At what biaxial strain in the (0001) plane does the volume per atom of TaNbC2 (R-3m) reach 11.424 Å³, within 0.030 Å³? We answer this with PBE calculations in VASP 6.6.1. Runs are limited to 0, +1.2, +2.4 and +3.6 %, and no intermediate settings are available.

At 0 %, the starting point, the result is 11.250 Å³.

Physically, stretching a crystal usually gives it more volume. As the value so far is too low, the next run was made with +1.2 %, which yields 11.424 Å³. This agrees with the target of 11.424 Å³ within the tolerance, and the search ends after two runs.